Finding a crystal with a given ionisation energy among sheets that contain gallium

Here we search 15 sheets that contain gallium for one whose ionisation energy comes to 4.9 eV within 0.1 eV. Calculations with HSE06@PBE in GPAW are run for one candidate at a time. Keep in mind that a different method, PBE+D3(BJ), was used to relax the crystal structures before these calculations were done. The table below lists the band gap for each candidate, taken from earlier calculations.

| candidate | form | band gap (eV) |
|---|---|---|
| AlGaIn2Se6 | single layer | 1.920 |
| GaSe | parallel, Se over Ga | 2.226 |
| GaTe | 3 layers | 1.034 |
| GaS | turned 180°, S over a hollow | 2.824 |
| Ga2In2TeS3 | single layer | 1.891 |
| Li3AlGa2S6 | single layer | 3.811 |
| LiGaCl4 | single layer | 4.571 |
| GaIn2Se3 | single layer | 2.283 |
| Ga4TeSe2S | 2 layers | 2.054 |
| Ga3In3Te2Se4 | single layer | 2.181 |
| GaInSeS | turned 180°, Se over a hollow | 1.851 |
| GaAgBr4 | 2 layers | 2.414 |
| GaTeCl | 3 layers | 2.898 |
| Ga3InSe2S2 | single layer | 2.813 |
| GaIn3Se3S | 2 layers | 1.744 |

Our choice was guided by earlier results for sheets that contain gallium, which show that those with a larger band gap mostly also have a higher ionisation energy. First we calculate GaTeCl, which gives 7.0 eV. The result is above the target. Following the rule of thumb, we turn to a smaller band gap and try GaTe (1.034 eV), which gives 4.9 eV. With 4.9 eV, GaTe is a crystal that meets the target. That took two runs.